Among 13 crystals of two elements, which one has a mean nearest-neighbour distance of 2.4434 Å, within 0.0200 Å? Calculations with r2SCAN+D3(BJ) in GPAW check one candidate at a time.

Each candidate's mean atomic mass is known in advance. It is given below.

\begin{tabular}{lr}
\hline
candidate & mean atomic mass (u) \\
\hline
CdSe (NiAs type) & 95.7 \\
MoSe2 (P2\_1/m) & 84.6 \\
HgF (zinc blende) & 109.8 \\
ZrS2 (P6\_3mc) & 51.8 \\
GaN (wurtzite) & 41.9 \\
SnS2 (Fd-3m) & 60.9 \\
CdCl2 (P4\_2/nmc) & 61.1 \\
ZrSe2 (P4\_2/nmc) & 83.1 \\
SiSe2 (I-42d) & 62.0 \\
AlSb (wurtzite) & 74.4 \\
InAs (zinc blende) & 94.9 \\
GeAs (C2/m) & 73.8 \\
ZrTe2 (CdI2 type) & 115.5 \\
\hline
\end{tabular}

Among crystals of two elements, earlier results link mean atomic mass and mean nearest-neighbour distance. A higher mean atomic mass mostly means a larger mean nearest-neighbour distance. We pick candidates on that basis. ZrSe2 is calculated first. Its mean nearest-neighbour distance is 2.6706 Å. Above the target. The next candidate, SiSe2, has a lower mean atomic mass of 62.0 u. It gives 2.2857 Å. Draw a straight line through the last two results. It meets the target at a mean atomic mass of about 70.6 u. So we try GeAs, whose mean atomic mass is 73.8 u. It gives 2.4477 Å. The result meets 2.4434 Å. This is the crystal we sought, found after three runs.